Finding a desired change in volume per atom among point defects in crystals that contain nitrogen

Target: a change in volume per atom of 2.206 %, within 0.100 %. Candidates: 14 point defects in crystals that contain nitrogen. Method: PBE in VASP 6.6.1, one candidate per run.

Earlier calculations provide the following values of distance to the site's neighbours.

```
candidate   crystal structure                                                            defect  mean distance to neighbours (Å)
Ta2N                    P-31m                                                          5.56% Sb                             2.44
Al2GaInN4               P-42m                                                            25% Zn                             2.04
MoN                    P6_3mc                                         B-doped, cell of 32 atoms                             2.19
TiMo3N2                  Imm2                                                          6.67% In                             2.33
ZrTi5N6                 P-3m1                                                           5.56% B                             2.21
HfTiN                    Cmmm                                         C-doped, cell of 24 atoms                             2.21
CdGeN2                    R3m                                        Al-doped, cell of 28 atoms                             1.92
Y3Sc2In3N8                 Pm                                        Zr-doped, cell of 32 atoms                             2.13
Sc2GaN3                  Immm                                                          16.7% Si                             2.73
TaN                  P6_3/mmc                                                           6.25% S                             2.38
ZrTiVN3                 P-3m1                                                           5.56% S                             2.49
Ti3NbCN3                  R3m                                                           8.33% O                             2.22
BN                      I-4m2  O-doped, −2% biaxial strain in the (001) plane, cell of 32 atoms                             1.65
Al2InN3                  P3m1                                        Cd-doped, cell of 36 atoms                             2.27
```

Earlier results for point defects in crystals that contain nitrogen show that a larger distance to the site's neighbours mostly goes with a larger change in volume per atom. This guides the choice.

The search begins with Ti3NbCN3 with 8.33% O, which gives 0.302 %. Below the target, the search moves to a larger distance to the site's neighbours and takes TiMo3N2 with 6.67% In (2.33 Å). This gives 1.979 %. A straight line gives about 2.34 Å for the distance to the site's neighbours. Among the remaining crystals, TaN with 6.25% S (2.38 Å) is nearest. The result is 2.694 %. The search found no matching crystal. Judging by the results and the guiding rule, the wanted distance to the site's neighbours lies between 2.33 Å and 2.38 Å. The untried candidates all fall outside these limits. Of the computed crystals, TiMo3N2 with 6.67% In came nearest, at 1.979 %.